Using GPAW with HSE06@PBE, ionisation energy is calculated candidate by candidate to find which of 14 films that contain oxygen reaches 8.591 eV within 0.200 eV. Before the present calculations, each structure was relaxed with PBEsol.

The table below lists the band gap of each candidate, known from earlier calculations.

| candidate | crystal structure | film | band gap (eV) |
|---|---|---|---|
| MgZr2O5(001) | Cmcm | 15.6 Å | 5.33 |
| YAlO3(11-20) | P3m1 | 6.6 Å | 5.16 |
| Al2O3(0001) | – | 13 Å, Al at the surface | 6.58 |
| MgSnO3(0001) | R-3 | 9.4 Å | 4.69 |
| LaNbSi2O8(100) | I-4m2 | 10.3 Å | 4.40 |
| SrCa3O4(010) | C2/m | 5.2 Å | 2.78 |
| HfO2(100) | Pca2_1 | 5.2 Å | 5.92 |
| BiPO4(001) | Cmcm | 14.4 Å | 5.33 |
| MgZn3O4(11-20) | P3m1 | 4.9 Å | 3.65 |
| Ga3NO3(0001) | P6_3/m | 7.8 Å | 2.06 |
| In2Si2O7(110) | C2/m | 10.4 Å | 4.16 |
| Y2Si2O7(110) | C2/m | 16.1 Å | 5.98 |
| Al2GaInO6(10-10) | P-3m1 | 8.2 Å | 3.32 |
| BaSr2O3(10-10) | P-3m1 | 6.4 Å | 1.50 |

For films that contain oxygen, earlier results show that a larger band gap mostly goes with a higher ionisation energy. This trend guides the choice of the next candidate. For Ga3NO3(0001), the first candidate, the calculated ionisation energy is 6.316 eV. Since the value is too low, In2Si2O7(110) is tried next, having a larger band gap of 4.16 eV. It yields 8.681 eV. This identifies the crystal sought, which concludes the search.